The question is which of 11 crystals that contain yttrium has a band gap of 4.070 eV, within 0.200 eV. Candidates were calculated one after another with PBEsol using ABINIT. The formation energy of each candidate, as known from earlier calculations, is listed in the following table.

```
candidate      structure  formation energy (eV/atom)
YPd2Si2           I4/mmm                      −1.012
YTaO4               P2/c                      −3.365
Y3TaO7              Cmme                      −3.264
Y3ScGa4In4N12       P3m1                      −0.591
LaYSc2O6              R3                      −3.462
LiYAuP2             Pmmm                      −0.808
YCuSO               Pmm2                      −1.772
YScO3                R-3                      −3.601
NaYO2           P6_3/mmc                      −2.663
YGa2InN4             R3m                      −0.425
YRh            CsCl type                      −0.806
```

Among crystals that contain yttrium, a higher formation energy has been found in earlier results to go mostly with a smaller band gap, and the choice of candidates was guided accordingly. The calculation for YCuSO, taken first, gave 0.000 eV. This result is too low, so a candidate with a lower formation energy was taken next: YScO3, with a formation energy of −3.601 eV/atom. It gave 4.443 eV. A straight line through the last two results places the target at a formation energy of about −3.447 eV/atom. Of the remaining candidates, LaYSc2O6 comes nearest (−3.462 eV/atom), and it gave 4.119 eV. The result matches the target of 4.070 eV, and the search among the crystals was ended.